## The biaxial strain in the (10-10) plane at which Al4SbAs3 (R3m) reaches a chosen minimum direct gap

For Al4SbAs3 (R3m), the minimum direct gap is to be brought to 0.507 eV, within 0.030 eV, by choosing the biaxial strain in the (10-10) plane. Calculations with PBE in SIESTA at different settings settle the question. All structures had been relaxed with PBEsol before the properties were calculated with a different method. Calculations are available only at 0, +1.2, +2.4 and +3.6 %, so the answer has to be chosen from among these settings.

A first calculation at +1.2 % yields 0.726 eV. This is too high, and with a single run it is not clear which way to go, so a second run is made at 0 %. It gives 0.913 eV.

Drawing a straight line through the last two results, we expect the target near +2.6 %. We therefore run at +2.4 %, the closest available setting, and obtain 0.518 eV. With this result inside the tolerance, the search is finished.